Calculations with PBE in Quantum ESPRESSO are used to find at which pressure the density of BaSrTi2O6 (Fm-3m) comes to 5.698 g/cm³, within 0.010 g/cm³. Runs could be performed at 0, 2.5, 5 and 7.5 GPa and at no other settings.

The search begins at 0 GPa, which gives 5.468 g/cm³.

The value so far was too low. Since pressure raises the density, the next run moved to 2.5 GPa, which gave 5.547 g/cm³.

The last two runs, joined by a straight line, point to about 7.3 GPa. The closest available setting, 7.5 GPa, gives 5.697 g/cm³.

The result falls within the tolerance, which concluded the search.